### Screening crystals of four elements for a specified Debye temperature

It was to be found which of 10 crystals of four elements reaches a Debye temperature of 212.3 K, within 20.0 K. For this, the candidates were calculated one at a time with PET-OMat-S, using UPET 0.3.1.

Listed below is the volume per atom of each candidate, taken from earlier calculations.

| candidate | structure | volume per atom (Å³) |
|---|---|---|
| La2AlFeO6 | R-3 | 11.532 |
| Al3InBi3As | Cm | 32.208 |
| MnCoRhGe | F-43m | 13.026 |
| La3Al2FeO9 | Cmmm | 11.193 |
| NaFeP2S7 | C2 | 24.615 |
| FeCoNiPt | P2/m | 12.471 |
| ZnRhIrGe | F-43m | 14.092 |
| Pb4Te2SeS | P2/m | 31.877 |
| NiIrSiGe | Pmn2_1 | 14.276 |
| Na2CoSiO4 | C2/m | 9.899 |

Among crystals of four elements, earlier results indicate that the Debye temperature is mostly lower where the volume per atom is larger. This served as a guide in the search.

A value of 263.7 K was obtained for ZnRhIrGe, the first candidate. To bring the result down, NiIrSiGe was taken next, as its volume per atom of 14.276 Å³ is larger. It gave 362.1 K. The result for NiIrSiGe moved away from the target, against the rule of thumb, so the volume per atom is not all that counts. The search was continued. To bring the result down, NaFeP2S7 was taken next, as its volume per atom of 24.615 Å³ is larger. It gave 215.9 K. This agrees with the target of 212.3 K within the tolerance, and the search was concluded with this crystal. In total, three runs were made.